## Screening films that contain oxygen by ionisation energy

Looking for an ionisation energy of 5.7 eV within 0.2 eV among 10 films that contain oxygen, calculating one candidate at a time with r2SCAN+D3(BJ)-ATM in the unnamed plane-wave code.

From earlier calculations we already know the mean nearest-neighbour distance for every candidate. Here they are:

```
candidate       crystal structure    film  mean nearest-neighbour distance (Å)
RbBrO3(11-20)                 R3m  12.3 Å                                 1.92
ZrO2(110)                  P2_1/c   3.6 Å                                 1.98
Al2SiGeO7(010)                 Cm  11.8 Å                                 1.70
SrTiO3(100)                I4/mcm  11.1 Å                                 1.99
K2O(110)             antifluorite   6.7 Å                                 2.67
Al2O3(100)                   C2/m   5.8 Å                                 1.78
Mg4VO5(001)                  I4/m   8.5 Å                                 2.08
Cs2O(001)                    Pnnm  10.5 Å                                 2.82
MgSnO3(11-20)                 R-3   5.3 Å                                 1.99
KSrCO3F(11-20)              P-6m2   7.8 Å                                 1.82
```

For films that contain oxygen, past results show mean nearest-neighbour distance and ionisation energy mostly moving in opposite directions: a larger mean nearest-neighbour distance, a lower ionisation energy. That steers the search.

1. The first run is Cs2O(001), giving 1.6 eV.
2. Below target. Next is Mg4VO5(001), with a smaller mean nearest-neighbour distance (2.08 Å). Result: 1.8 eV.
3. That falls short. Trying a smaller mean nearest-neighbour distance with Al2SiGeO7(010) (1.70 Å) gives 7.4 eV.
4. A straight line through the last two results puts the target at a mean nearest-neighbour distance of about 1.82 Å. Of those left, KSrCO3F(11-20) (1.82 Å) is closest, and it gives 5.7 eV.

That matches 5.7 eV within the tolerance, so this is our crystal.